We search 11 crystals that contain oxygen for one with a volume per atom of 15.7 Å³, within 0.2 Å³. Each candidate is calculated separately with PBE in Quantum ESPRESSO. Known values of the mean atomic mass for the candidates:

| candidate | structure | mean atomic mass (u) |
|---|---|---|
| LiMgOs2O6 | R32 | 51 |
| NaNbO2 | P6_3/mmc | 37 |
| HfTi3O8 | Cmmm | 38 |
| LiVNiO4 | Cmcm | 26 |
| ZrPbSeO2 | P4mm | 82 |
| Sr2HfSnO6 | I4/m | 57 |
| Ba2SrTi3O9 | Pmm2 | 43 |
| Ba2TiSnO6 | P4mm | 54 |
| TaV3O8 | Cmmm | 38 |
| Sr2ZrPbO6 | P4/mbm | 57 |
| CaOsSO2 | P4/mmm | 59 |

Earlier results for crystals that contain oxygen show that a higher mean atomic mass mostly goes with a larger volume per atom. This guides the choice. For Sr2ZrPbO6, the first candidate, the volume per atom is 14.7 Å³. The value is below the target. We move to a higher mean atomic mass and try CaOsSO2 (59 u), which gives 15.7 Å³. That matches 15.7 Å³. The search ends after two runs.